Aim: find the share of N replaced by C at which ZrHfN2 (P-6m2) has a mean nearest-neighbour distance of 2.2678 Å, within 0.0030 Å, using PET-MAD-S 1.6 in UPET 0.3.1. The only available settings are 0, 16.7, 66.7, 83.3 and 100 %.

First run at 83.3 %: 2.3119 Å. Too high. One run gives no direction, so the second is at 66.7 %, giving 2.3077 Å. The last step went the right way but not far enough, so the next run goes further, to 16.7 %: 2.2756 Å. A straight line through the two latest runs hits the target at about 5 %. At 0 %, the nearest available setting, the result is 2.2688 Å. With this result inside the tolerance, the search is complete.